**Biaxial strain in the (0001) plane as a means to set the minimum direct gap of LaAl2BiO6 (R32)**

This section finds the biaxial strain in the (0001) plane at which LaAl2BiO6 (R32) has a minimum direct gap of 2.444 eV, within 0.010 eV. The runs use revPBE+D3(BJ) in CP2K 2026.2. Before these calculations, the structures were relaxed with PBE. Values can be obtained at -1.5, -0.75, 0, +0.75 and +1.5 %, but not in between.

The search starts at 0 %. This gives 2.503 eV.
The value is too high. The direction is not yet known. A second run at +1.5 % gives 2.382 eV.
A straight line through the last two runs reaches the target at about +0.73 %. The nearest setting available is +0.75 %. It gives 2.443 eV.
This is within the tolerance. The search ends here.